Finding the biaxial strain in the (001) plane that gives PtSnS4 (P2/m) the wanted volume per atom

At which biaxial strain in the (001) plane does PtSnS4 (P2/m) have a volume per atom of 19.793 Å³? We accept a deviation of 0.030 Å³. The calculations use MACE-MPA-0+D3(BJ) in MACE. You can run the calculation at -2.25, -1.5, -0.75 and 0 %, but at no other setting.

Run 1 is at 0 %. We get 20.462 Å³.

With -0.75 % we get 20.239 Å³. We chose this setting because the last value was too high and stretching a crystal usually gives it more volume.

From the last two runs, a straight line points to about -2.25 %. We use -2.25 %, the nearest available setting. The result is 19.799 Å³.

We are close enough to 19.793 Å³ now, so we stop. In total we made three runs.